# Zr3HfC4 (P4/mmm): finding the biaxial strain in the (001) plane that gives a target in-plane stress

To find the biaxial strain in the (001) plane at which Zr3HfC4 (P4/mmm) has an in-plane stress of -5.1 GPa, within 0.5 GPa, a series of PET-MAD-S 1.6 calculations was run in UPET. Only the settings -1, -0.5, +0.5 and +1 % were available for the runs.

We start at +1 %, where the calculation yields 4.8 GPa.
At this point the result is too high. It is known that more stretching needs more tensile stress. This points the search toward +0.5 %, where the value is 2.5 GPa.
A straight line through the last two runs reaches the target at about -1.15 %. The nearest available setting is -1 %, which gives -5.4 GPa.
Since this falls within the tolerance, the search is finished.